Calculations with LDA in CP2K 2026.2 are used to find, among 12 films with (11-20) faces that contain selenium, a crystal with an ionisation energy of 5.889 eV, within 0.040 eV. The candidates are treated one at a time.

The mean nearest-neighbour distance of each candidate is known from earlier calculations and is listed in the following table.

<table>
<tr><th>candidate</th><th>crystal structure</th><th>film</th><th>mean nearest-neighbour distance (Å)</th></tr>
<tr><td>Cd2SeS(11-20)</td><td>P3m1</td><td>8.4 Å</td><td>2.496</td></tr>
<tr><td>InAgSe2(11-20)</td><td>P3m1</td><td>8.6 Å</td><td>2.544</td></tr>
<tr><td>Cd2TeSe(11-20)</td><td>R3m</td><td>4.5 Å</td><td>2.605</td></tr>
<tr><td>Zn2TeSe(11-20)</td><td>P3m1</td><td>8.3 Å</td><td>2.426</td></tr>
<tr><td>ZnHgSe2(11-20)</td><td>R3m</td><td>8.3 Å</td><td>2.441</td></tr>
<tr><td>Cd2HgTe2Se(11-20)</td><td>P3m1</td><td>6.7 Å</td><td>2.679</td></tr>
<tr><td>CdPbSeS(11-20)</td><td>R3m</td><td>4.0 Å</td><td>2.562</td></tr>
<tr><td>Pb2SeS(11-20)</td><td>R3m</td><td>4.2 Å</td><td>2.687</td></tr>
<tr><td>AlTlSeS(11-20)</td><td>R3m</td><td>3.7 Å</td><td>2.505</td></tr>
<tr><td>Zn3Cd2Se2S3(11-20)</td><td>R3m</td><td>5.9 Å</td><td>2.327</td></tr>
<tr><td>ZnCdSe2(11-20)</td><td>P3m1</td><td>6.2 Å</td><td>2.432</td></tr>
<tr><td>GeSnTeSe(11-20)</td><td>R3m</td><td>6.3 Å</td><td>2.615</td></tr>
</table>

As earlier results for films with (11-20) faces that contain selenium show, those with a larger mean nearest-neighbour distance mostly have a lower ionisation energy, and this relationship informs the order in which candidates are examined. As the first candidate, Cd2SeS(11-20) is calculated, yielding an ionisation energy of 6.056 eV. This value is too high, so a crystal with a larger mean nearest-neighbour distance is considered next: CdPbSeS(11-20), whose mean nearest-neighbour distance is 2.562 Å. It gives 5.268 eV. Drawing a straight line through the two most recent results, the target corresponds to a mean nearest-neighbour distance of roughly 2.510 Å. Among the candidates left, AlTlSeS(11-20), with 2.505 Å, lies closest, and its calculation gives 5.897 eV. This crystal is therefore the one that was sought, and the search ends after three runs.